**Searching crystals of space group F-43m for a given shear modulus**

Here is the search for a shear modulus of 18 GPa, within 3 GPa, among 10 crystals of space group F-43m. Each candidate was calculated in turn with rigid-ion Morse in LAMMPS 22 Jul 2025. From calculations done before, the mean nearest-neighbour distance of each candidate is as follows:

| candidate | mean nearest-neighbour distance (Å) |
|---|---|
| TiZn4SiO8 | 1.808 |
| GeSnO4 | 1.751 |
| MgZnAl4O8 | 1.915 |
| Ni4SiGeO8 | 1.792 |
| Zn4SiSnO8 | 1.841 |
| ZrSiO4 | 1.678 |
| Mg4SiGeO8 | 1.798 |
| TiSiO4 | 1.639 |
| BaSrZrGeO6 | 2.121 |
| BaSrZrTiO6 | 2.164 |

For crystals of space group F-43m, previous results suggest that the mean nearest-neighbour distance and the shear modulus mostly rise together. Candidates with a larger mean nearest-neighbour distance should therefore have a higher shear modulus, and I chose on that basis.

1. I started with Zn4SiSnO8, which gave 52 GPa.
2. The value was above the target. Going to a smaller mean nearest-neighbour distance meant ZrSiO4, at 1.678 Å, which gave 18 GPa.

That matches the target of 18 GPa, so the search among the crystals ended here after two runs.